Goal: among 14 crystals of space group P3m1, find one with an effective hole mass of 0.28 mₑ, within 0.02 mₑ. Effective hole mass is calculated one candidate at a time with r2SCAN in GPAW. Geometry came from a prior PBEsol relaxation. Minimum direct gap of the candidates, from earlier calculations:

```json
[
  {"candidate": "Mg3Zn2CdTe6", "minimum direct gap (eV)": 1.691},
  {"candidate": "Cd4SeS3", "minimum direct gap (eV)": 1.245},
  {"candidate": "Ga2InAsP2", "minimum direct gap (eV)": 1.186},
  {"candidate": "HgCdTe2", "minimum direct gap (eV)": 0.337},
  {"candidate": "YScAlN3", "minimum direct gap (eV)": 1.932},
  {"candidate": "AlIn2AsP2", "minimum direct gap (eV)": 1.180},
  {"candidate": "InAlN2", "minimum direct gap (eV)": 1.368},
  {"candidate": "MgCd3Se2S2", "minimum direct gap (eV)": 1.535},
  {"candidate": "MgZnCd2O4", "minimum direct gap (eV)": 0.484},
  {"candidate": "CsTiTlH6", "minimum direct gap (eV)": 1.960},
  {"candidate": "Mg3Zn2CdS6", "minimum direct gap (eV)": 2.558},
  {"candidate": "AlGa2N3", "minimum direct gap (eV)": 2.968},
  {"candidate": "AlB3P2N2", "minimum direct gap (eV)": 0.948},
  {"candidate": "Pb4TeSeS2", "minimum direct gap (eV)": 1.314}
]
```

The choice follows a trend seen before in crystals of space group P3m1. A larger minimum direct gap there mostly means a larger effective hole mass.

First candidate: Ga2InAsP2. Effective hole mass: 0.17 mₑ. The result is below target, so Pb4TeSeS2, with a larger minimum direct gap of 1.314 eV, is next. It gives 0.43 mₑ. Result too high. Next candidate Cd4SeS3, minimum direct gap 1.245 eV, smaller than before. Result 0.38 mₑ. After three runs, the search stops here. The trend in the results and the search rule place the wanted minimum direct gap between 1.186 eV and 1.245 eV, and no untried crystal has a value there. The nearest was Cd4SeS3's, at 0.38 mₑ.